Which of 9 crystals that contain aluminium has an effective electron mass of 0.157 mₑ, within 0.008 mₑ? The effective electron mass is calculated for one candidate at a time with PBEsol in VASP.

The following table gives the minimum direct gap of the candidates. The values come from earlier calculations.

```
candidate,structure,minimum direct gap (eV)
Al4GaAsP4,R3m,1.7
SrHfAl2O6,Imm2,4.0
Mg2Al3InO8,R-3m,3.6
YScAl2N4,Pmmm,0.6
AlBiO3,P-3m1,1.5
YSc3Al2N6,C2/m,0.4
Al4As3P,Pmm2,1.3
Al2In3P5,I-4m2,1.2
Al2InSb3,I-4m2,0.8
```

For crystals that contain aluminium, previous results link the two properties. A larger minimum direct gap usually comes with a larger effective electron mass. This guides the choice. A first calculation for Mg2Al3InO8 gives an effective electron mass of 0.337 mₑ. This is too high, so a crystal with a smaller minimum direct gap comes next. It is Al4GaAsP4, with a minimum direct gap of 1.7 eV, and it gives 0.324 mₑ. Since the value is too high, the next candidate should have a smaller minimum direct gap. For Al2In3P5 (1.2 eV), the result is 0.161 mₑ. The result falls within the tolerance around the target. This crystal is therefore the one looked for, found after three runs.